The aim is to find which of 12 crystals that contain silicon has an effective electron mass of 0.357 mₑ to within 0.070 mₑ. Candidates are taken one at a time and calculated with PBEsol in SIESTA.

Earlier calculations provide the band gap of every candidate, as summarized in the following table.

| candidate | structure | band gap (eV) |
|---|---|---|
| Mg2SiSnO6 | R3 | 3.46 |
| SiSe2 | P4_12_12 | 1.28 |
| In4SiO8 | C2/m | 0.92 |
| SiO2 | P6_3/mmc | 6.06 |
| CaLa2SiO6 | R-3 | 4.21 |
| TiSi5N8 | F-43m | 3.17 |
| Mg2SiSnN4 | Aem2 | 1.56 |
| ScTaSi2O8 | I-4m2 | 3.57 |
| SiGeSn2O8 | C2/m | 0.92 |
| Si3SnO8 | Immm | 3.15 |
| Si4Ge | R3m | 0.46 |
| Si3GeO8 | C2 | 4.67 |

To choose among the candidates, we relied on a trend seen in earlier results for crystals that contain silicon: a larger band gap mostly comes with a larger effective electron mass. The search begins with Mg2SiSnN4. Its effective electron mass is 0.242 mₑ. The last result falls short, so we go to Si3SnO8, where the band gap is larger (3.15 eV). The calculation gives 0.369 mₑ. The result for Si3SnO8 is 0.369 mₑ, close enough to 0.357 mₑ. That ends the search after two runs.